This search looks for the thickness of a film with (001) faces at which AlN (rock salt) reaches an electron affinity of 1.667 eV, within 0.010 eV. I ran the calculations with PBEsol in Quantum ESPRESSO. In this setup, runs are possible only at 6.1, 10.1, 14.2 and 18.2 Å.

At 18.2 Å, the first result was 1.371 eV.

Because the first result was too low at the extreme setting, only one side of the range is left to search. I took 14.2 Å next and obtained 1.384 eV.

I continued in the same direction to 10.1 Å, since the previous step had not gone far enough. It gave 1.439 eV.

The direction was right, the step too small. At 6.1 Å I obtained 1.669 eV.

With 1.669 eV at 6.1 Å, the target of 1.667 eV is met after four runs.

For reference, I collect every run from this section below, in the order they were carried out.

```
thickness (Å)  electron affinity (eV)
18.2                            1.371
14.2                            1.384
10.1                            1.439
6.1                             1.669
```